The question here is at which thickness of a film with (11-20) faces the mean nearest-neighbour distance of MoP (WC type) reaches 2.4133 Å, within 0.0002 Å, and calculations with PBE in GPAW 26.7.0 are used to answer it. It should be kept in mind that the available settings are restricted to 4.9, 6.5, 8.1 and 9.7 Å, and no calculation can be performed between or beyond them.

At 9.7 Å, the starting point, the result is 2.4279 Å. The search began at an end of the available settings, where the result proved too high. With every remaining option on the opposite side, the natural next step was 6.5 Å, and it produced 2.4136 Å. The direction was right but the step too small, so the next run is made further on, at 4.9 Å, and gives 2.4132 Å. The value is within the tolerance, so the search stops at this point.